We want to know at which biaxial strain in the (0001) plane the volume per atom of Tl3Br2Cl (P-6m2) comes to 36.3 Å³, give or take 0.1 Å³. The calculations were done with PBE in VASP 6.6.1. Keep in mind that we can run it at -2.4, -1.2, 0, +1.2 and +2.4 %, and at no other setting.

The first run, at 0 %, gave 37.3 Å³.

The value so far is too high. Since stretching a crystal usually gives it more volume, the next setting belongs on the side that corrects this, so I tried -2.4 %, which gives 36.3 Å³. This result is close enough to 36.3 Å³, so no further runs are needed. The search took two runs in total.